### Strain along [100] under uniaxial stress as a route to a target Fermi velocity in Al3Cu (C2/m)

Calculations with r2SCAN in the unnamed plane-wave code are used to find the strain along [100] under uniaxial stress at which Al3Cu (C2/m) has a Fermi velocity of 11.48 ×10⁵ m/s. A deviation of up to 0.01 ×10⁵ m/s is accepted. The search is limited to the settings -1.2, 0, +1.2 and +2.4 %, since runs are possible there and nowhere else.

The search starts at 0 %. The result is 11.39 ×10⁵ m/s.
The result is too low, but a single run does not show the direction. The next run, at +2.4 %, gives 11.30 ×10⁵ m/s.
The last step took the value further from the target. The next run is at -1.2 %, on the other side, and gives 11.48 ×10⁵ m/s.
This is within the tolerance. The search is complete.

For reference, the runs described so far are listed below in their original order.

| strain (%) | mean Fermi velocity (×10⁵ m/s) |
|---|---|
| 0 | 11.39 |
| 2.4 | 11.30 |
| -1.2 | 11.48 |